A series of PBEsol calculations in GPAW was undertaken to establish the biaxial strain in the (001) plane at which the mean nearest-neighbour distance of Hg2SeS (Cm) lies within 0.0020 Å of 2.5775 Å. It should be noted that results can be obtained only at -1.2, 0, +1.2 and +2.4 %.

The initial run was made at 0 % and produced 2.5816 Å. It is established that stretching a crystal usually moves its atoms apart. Given that the value so far is too high, the next setting to examine is −1.2 %, and its result is 2.5739 Å. No setting meets the tolerance. The neighbouring settings −1.2 % and 0 % give results on either side of the target of 2.5775 Å, but neither lies close enough to it. The closer of the two is −1.2 %, at 2.5739 Å. Linear interpolation between the two results places the target at approximately −0.6 %.